We search 9 crystals that contain boron for one with an effective hole mass of 0.561 mₑ, give or take 0.010 mₑ, running LDA in Quantum ESPRESSO 7.5 for one candidate at a time. We take structures that were relaxed beforehand with PBE, not with the method of these calculations.

For each candidate, the band gap is already known from earlier calculations. The table collects these values.

| candidate | band gap (eV) |
|---|---|
| BAs (wurtzite) | 1.1 |
| BN (wurtzite) | 5.0 |
| BP (wurtzite) | 0.9 |
| Al3BP2N2 (Pm) | 0.5 |
| B6P5N (P31m) | 0.9 |
| B3PN2 (Cmc2_1) | 2.9 |
| AlBP2 (Pm) | 0.5 |
| B3P2N (Cmc2_1) | 1.7 |
| B3P2N (P3m1) | 0.4 |

Among crystals that contain boron, a larger band gap mostly goes with a larger effective hole mass, according to earlier results. The search uses this to pick candidates. First candidate: B6P5N. Its effective hole mass comes out at 0.392 mₑ. Since the value is too low, we try B3PN2, which has a larger band gap (2.9 eV). Result: 0.734 mₑ. From the last two results, a straight line places the target at a band gap of about 1.9 eV. B3P2N (Cmc2_1), with 1.7 eV, lies closest and yields 0.561 mₑ. That matches 0.561 mₑ, and the search ends with this crystal after three runs.